This section determines the thickness of a film with (11-20) faces at which the ionisation energy of HgCdTe2 (P3m1) equals 5.34 eV to within 0.01 eV, using PBE+D3 calculations in CP2K. Calculations can be carried out only at 4.6, 6.9, 9.2 and 11.5 Å.

Starting at 9.2 Å, the calculation returns 5.17 eV. This is too low, and a single run does not show in which direction to move. A second run is therefore made at 11.5 Å, giving 5.09 eV.

Since the last step went the wrong way, the setting is moved to the opposite side, to 4.6 Å, where the value is 5.34 eV. The result is within the tolerance, so the search is complete after three runs.